Reaching a target uniaxial stress in Ti2PdIrSi4 (Pm) through the strain along [010] under uniaxial stress

Runs with PBE in VASP were used to locate the strain along [010] under uniaxial stress at which the uniaxial stress of Ti2PdIrSi4 (Pm) equals 0.9 GPa to within 0.2 GPa. The set of possible settings is fixed: -1.5, -0.75, +0.75 and +1.5 %.

At +1.5 %, the first calculation gives 1.6 GPa.

So far the value is too high. The next setting follows from the fact that more stretching needs more tensile stress, which points to +0.75 %. Its result is 0.8 GPa. That is within the tolerance, so the search stops here.